Among 10 crystals of the CdI2 type that contain selenium, one with a density of 9.9 g/cm³ is sought. The tolerance is 0.2 g/cm³. Candidates are calculated one after another with PBE+D3(BJ) in VASP 6.6.1. The table below lists the known mean atomic mass of each candidate.

```
candidate  mean atomic mass (u)
ZnSe2                        74
TaSe2                       113
GeSe2                        77
RhSe2                        87
RuSe2                        86
VSe2                         70
IrSe2                       117
TiSe2                        69
NbSe2                        84
PtSe2                       118
```

Within crystals of the CdI2 type that contain selenium, the density is mostly higher where the mean atomic mass is higher. This rule from earlier results directs the search.

NbSe2 is calculated first. It gives 6.7 g/cm³. Too low a value calls for a higher mean atomic mass. The next candidate is IrSe2, at 117 u. The result is 10.0 g/cm³. The result matches the target of 9.9 g/cm³ within the tolerance. The search ends with this crystal.